## Selection of a crystal by shear modulus from crystals of space group P3m1 that contain phosphorus

Which of 8 crystals of space group P3m1 that contain phosphorus has a shear modulus of 24.6 GPa, within 1.0 GPa? We calculated the shear modulus with PET-OMAD-S in UPET, one candidate at a time.

As a starting point, the table below lists the volume per atom of each candidate as obtained in earlier calculations.

```json
[
  {"candidate": "Ga2In2Sb3P", "volume per atom (Å³)": 29.12},
  {"candidate": "Al6SbAs2P3", "volume per atom (Å³)": 22.52},
  {"candidate": "Ga3SbP2", "volume per atom (Å³)": 22.67},
  {"candidate": "Ga3P2N", "volume per atom (Å³)": 17.03},
  {"candidate": "Mg2HgAsP", "volume per atom (Å³)": 20.43},
  {"candidate": "Al2BP3", "volume per atom (Å³)": 17.38},
  {"candidate": "Mg2ZnAsP", "volume per atom (Å³)": 18.88},
  {"candidate": "Mg2CdAsP", "volume per atom (Å³)": 20.43}
]
```

Earlier results for crystals of space group P3m1 that contain phosphorus show that those with a larger volume per atom mostly have a lower shear modulus. This trend was used to guide the choice among the candidates. The calculation for Al6SbAs2P3, taken first, gives 33.6 GPa. The value lies above the target. The next candidate, Ga3SbP2, has a larger volume per atom of 22.67 Å³ and gives 35.5 GPa. The value for Ga3SbP2 departs further from the target, against the expected trend, so the volume per atom evidently does not determine the outcome alone. With the value above the target, the search moved to Ga2In2Sb3P, a crystal with a larger volume per atom (29.12 Å³), which gives 24.3 GPa. As this value matches the target within the tolerance, the search ends with this crystal, after three runs in total.